The minimum direct gap of MgPbS2 (P3m1) is to reach 0.811 eV within 0.040 eV. The pressure needed is found by calculations with PBEsol in GPAW. Of all settings, only 0, 2, 4 and 8 GPa can be used for runs.

At 0 GPa: 1.548 eV. The first run used the extreme setting, and its value was too high, so only settings on one side remain. Next is 4 GPa, giving 1.161 eV. By a straight line through the last two runs, the target lies at about 7.6 GPa. Run at 8 GPa, the nearest available: 0.825 eV. That matches 0.811 eV within tolerance, and the search stops here, after three runs.

Each run above, listed in sequence:

\begin{tabular}{lr}
\hline
pressure (GPa) & minimum direct gap (eV) \\
\hline
0 & 1.548 \\
4 & 1.161 \\
8 & 0.825 \\
\hline
\end{tabular}